AlGaAu (half-Heusler): adjusting biaxial strain in the (001) plane to reach a prescribed volume per atom

This search seeks the biaxial strain in the (001) plane for which AlGaAu (half-Heusler) has a volume per atom of 18.74 Å³, with a tolerance of 0.03 Å³. Each run is a PBEsol calculation performed in Quantum ESPRESSO. Calculations are available only at the following settings: 0, +1.5, +3 and +4.5 %.

The search begins at 0 %, where the result is 18.20 Å³. So far the value is too low. It is known that stretching a crystal usually gives it more volume. The search therefore moves to +1.5 %, and the result is 18.35 Å³. A straight line through the last two results reaches the target at about +5.4 %. The nearest available setting, +4.5 %, gives 18.74 Å³. The result lies within the tolerance, so the search is concluded.